Using PBE+D3(BJ) in VASP 6.6.1, we calculate the minimum direct gap of 11 crystals that contain gallium one at a time until one comes to 1.59 eV, within 0.05 eV.

From earlier calculations, the candidates have these values of volume per atom:

```
candidate      structure  volume per atom (Å³)
GaIn3Te2S2          P3m1                  29.4
GaInTeSe              Cm                  29.6
Ga6In6TeSe9S2       P31m                  27.1
Ga3In5Se5S3           Pm                  26.4
Ga6PN5             P-6m2                  16.9
ZnGa2S4           spinel                  18.5
Cs2GaTlF6          Fm-3m                  19.8
GaAlAs2              R3m                  22.9
Ga7InSe8            P3m1                  25.0
GaCuCl4             C2/m                  21.1
Ga2TeSe            P-6m2                  27.2
```

The choice is guided by what earlier results show for crystals that contain gallium, namely that a larger volume per atom mostly comes with a smaller minimum direct gap.

1. For the first candidate, GaAlAs2, the calculation gives 0.88 eV.
2. That is too low, so next we take a crystal with a smaller volume per atom: GaCuCl4, whose volume per atom is 21.1 Å³. It gives 0.80 eV.
3. Contrary to the rule of thumb, GaCuCl4 takes us further from the target. The volume per atom is clearly not the only factor, and the search goes on. To bring the value up, we pick ZnGa2S4, whose volume per atom of 18.5 Å³ is smaller. This yields 1.59 eV.

For ZnGa2S4 we obtain 1.59 eV, close enough to 1.59 eV, and the search ends after three runs.